We want the uniaxial stress of AlPtMo6 (P-4m2) at −6.63 GPa, within 1.00 GPa. Calculations with PBEsol in VASP 6.6.1 tell us which strain along [100] under uniaxial stress achieves this. We restrict the search to -3, -1.5, +1.5 and +3 %, since these are the only settings at which a run is possible.

Our first setting is +3 %. It gives 11.32 GPa. So far the result is too high. We know that more stretching needs more tensile stress. This points us to +1.5 %, and the run there gives 6.00 GPa. A linear estimate from the last two runs points to about −2.1 %. We run at −1.5 %, the closest setting we have, and get −6.68 GPa. The result matches −6.63 GPa within the tolerance, which ends the search.